A wanted effective hole mass among crystals that contain selenium: work so far

The question is which of 10 crystals that contain selenium has an effective hole mass of 1.4 mₑ, within 0.1 mₑ. I answer it by calculating the candidates one after another with r2SCAN+rVV10 in the unnamed code.

For each candidate, the minimum direct gap from earlier calculations is listed below.

```
candidate         minimum direct gap (eV)
Se2C (Pa-3)                           2.7
In8TeSe6S (P3m1)                      0.7
Ge4TeSeS2 (Pm)                        1.0
SnSeO4 (Pnma)                         3.5
Ge4SnTe4Se (R3m)                      0.7
Hg2Pb2SeS3 (R3m)                      1.0
W2Mo2TeSe7 (Cm)                       1.3
InSe (P6_3/mmc)                       0.8
Ga3SeS2 (C2/m)                        1.8
MgGa2Se4 (R-3m)                       0.8
```

Earlier results for crystals that contain selenium show that those with a larger minimum direct gap mostly have a larger effective hole mass, and I used this to guide my choice.

Starting with In8TeSe6S, I get 0.3 mₑ for the effective hole mass. The value is too low. So the next pick is SnSeO4, whose minimum direct gap is larger, at 3.5 eV. It gives 1.4 mₑ. I therefore ended the search here, since this is the crystal I set out to find.